Target electron affinity within films that contain magnesium

Which of these 14 films that contain magnesium has an electron affinity of 3.96 eV, give or take 0.06 eV? We work through them one by one with PBEsol runs in VASP 6.6.1. From earlier calculations we already know the band gap for every candidate. Here they are:

| candidate | crystal structure | film | band gap (eV) |
|---|---|---|---|
| Mg2SiO4(010) | Pbam | 13.2 Å | 3.7 |
| MgSnAs2(11-20) | R3m | 4.3 Å | 1.2 |
| MgZnSeS(11-20) | R3m | 6.0 Å | 2.5 |
| Mg3Zn2HgO6(100) | C2 | 4.9 Å | 1.4 |
| NaMgSb(101) | P4/nmm | 11.8 Å | 0.5 |
| MgZn3S4(100) | Pmn2_1 | 7.7 Å | 2.8 |
| MgSe(001) | rock salt | 16.3 Å | 1.9 |
| Mg3ZnS4(11-20) | P-6m2 | 6.3 Å | 2.3 |
| MgGeN2(11-20) | R-3m | 7.4 Å | 0.3 |
| Mg2ZnSnO4(110) | – | 8 Å, Sn at the surface | 1.8 |
| MgZn2O3(001) | Immm | 18.0 Å | 0.9 |
| Mg2Sn(111) | antifluorite | 7.8 Å | 0.4 |
| MgBeSe2(11-20) | P3m1 | 11.6 Å | 2.9 |
| MgSiO3(100) | C2/m | 20.7 Å | 3.3 |

In earlier results for films that contain magnesium, those with a larger band gap mostly showed a smaller electron affinity. So we lean on the band gap when choosing. Starting with MgZnSeS(11-20): 3.43 eV. Too low, so we chose Mg2ZnSnO4(110), with a smaller band gap of 1.8 eV. It gives 2.80 eV. Not what the rule of thumb predicted: Mg2ZnSnO4(110) is further off. Band gap isn't everything here. On to the next. Since the result falls short, MgGeN2(11-20) is chosen for its smaller band gap of 0.3 eV. Result: 4.00 eV. So this crystal is the one the search was after. Done after three runs.